Selecting among crystals that contain sulfur by their minimum direct gap

Among 11 crystals that contain sulfur, we look for one with a minimum direct gap of 1.78 eV, within 0.09 eV, calculating the minimum direct gap with HISS in the unnamed code for one candidate at a time. All structures were taken from an earlier relaxation with r2SCAN. The table below gives the mean atomic mass of each candidate, which is known beforehand.

```
candidate,mean atomic mass (u)
CuSiAsS (R3m),49.7
ZnS (zinc blende),48.7
LiYS2 (I-42d),40.0
ZnS (R3m),48.7
YCuS2 (Pnma),54.1
CuBiS2 (Pnma),84.2
CdHg2S3 (Imm2),101.6
Mg2InAgS4 (I-42m),49.9
CuSbS2 (Pnma),62.4
MgHg2S3 (Imm2),86.9
SnS2 (Fd-3m),60.9
```

Earlier results for crystals that contain sulfur show that those with a higher mean atomic mass mostly have a smaller minimum direct gap, and we use this to guide the choice among them.

The search starts with SnS2, which gives 2.56 eV. To bring the result down, we pick a crystal with a higher mean atomic mass, namely CuBiS2 (84.2 u), and obtain 1.77 eV. This is close enough to 1.78 eV to satisfy the tolerance, and we take this crystal as the result.